## Searching crystals that contain strontium for a target elastic constant C13

Which of 9 crystals that contain strontium has an elastic constant C13 of 116.39 GPa, within 2.00 GPa? To find out, we calculate the elastic constant C13 with rigid-ion Morse in LAMMPS 22 Jul 2025 for one candidate after another. We already have the volume per atom of every candidate from earlier calculations. These values are:

| candidate | structure | volume per atom (Å³) |
|---|---|---|
| Ba2SrZr3O9 | P4/mmm | 14.644 |
| Sr2SiO4 | I4/mmm | 12.486 |
| SrZnSn2O6 | P4/mmm | 13.167 |
| Sr3ZrTiO7 | I4mm | 14.323 |
| BaSrTiSnO6 | P4/mmm | 13.112 |
| SrAl2SnO6 | P4/mmm | 10.362 |
| SrSc2TiO6 | R3 | 12.533 |
| Sr3TiSnO7 | I4mm | 13.790 |
| SrO | NiAs type | 17.165 |

We rely on a trend seen in earlier results for crystals that contain strontium. Those with a larger volume per atom mostly have a lower elastic constant C13.

We start with SrO. Its elastic constant C13 is 38.26 GPa. Too low. Moving to a smaller volume per atom, the search takes Sr2SiO4, at 12.486 Å³, which returns 116.29 GPa. That matches the target of 116.39 GPa, so this crystal is the one sought.